Finding the biaxial strain in the (0001) plane at which BN (P6_3/mmc) attains a chosen minimum direct gap

At what biaxial strain in the (0001) plane does BN (P6_3/mmc) reach a minimum direct gap of 3.39 eV, within 0.01 eV? I addressed this with a series of LDA calculations in FLEUR MaX-R8.1. The structures used here had been relaxed with rev-vdW-DF2 in advance. Calculations can be carried out only at the following settings: -1, 0, +1 and +2 %.

I started the search at +2 %, which gave 3.24 eV. My first run, at an end of the range of settings, fell short of the target. With every remaining setting on one side of it, I continued with 0 % and obtained 3.39 eV. With this value inside the tolerance, I stopped the search after two runs in total.